Search among point defects in crystals that contain oxygen for a crystal with the wanted substitution energy

Which of 11 point defects in crystals that contain oxygen has a substitution energy of 1.36 eV, within 0.30 eV? We calculate the substitution energy for one candidate at a time with PET-OMat-S in UPET.

From earlier calculations, the change in volume per atom of every candidate is already known:

| candidate | crystal structure | defect | change in volume (%) |
|---|---|---|---|
| Zr2SiSnO8 | I-4m2 | Ga-doped, cell of 48 atoms | 1.3 |
| SrCu2O3 | Cmmm | Ag-doped, cell of 36 atoms | 1.4 |
| Li2TaNbO6 | R3 | Cd-doped, cell of 40 atoms | 2.7 |
| Zn3CdSO3 | Pm | Sb-doped, +1.5% biaxial strain in the (001) plane, cell of 32 atoms | 1.0 |
| IrO2 | P4_2/mnm | Zr-doped, cell of 24 atoms | 2.6 |
| PbO2 | Pbcn | Al-doped, cell of 24 atoms | −4.7 |
| Na3BiO4 | P2/c | Sn-doped, cell of 32 atoms | −1.4 |
| AlPO4 | I-4 | Ga-doped, cell of 30 atoms | −0.7 |
| Ba2TiNbO6 | P4/mmm | Sr-doped, cell of 30 atoms | −0.9 |
| Li2ZrO3 | C2/c | Pb-doped, cell of 36 atoms | 8.1 |
| Sc2GaInO6 | R3 | Pb-doped, cell of 40 atoms | 3.1 |

The choice follows a trend in earlier results for point defects in crystals that contain oxygen: where the change in volume per atom is larger, the substitution energy is mostly higher as well. First, we calculate Sn-doped Na3BiO4 and obtain −0.87 eV. This is too low, so the next candidate has a larger change in volume per atom: Sb-doped Zn3CdSO3, at 1.0 %. It gives 0.78 eV. From a straight line through the two latest points, the target lies at a change in volume per atom of about 1.8 %. Among the rest, Ag-doped SrCu2O3 with 1.4 % is closest. It returns 1.21 eV. This crystal matches the target of 1.36 eV, so no further candidate is needed.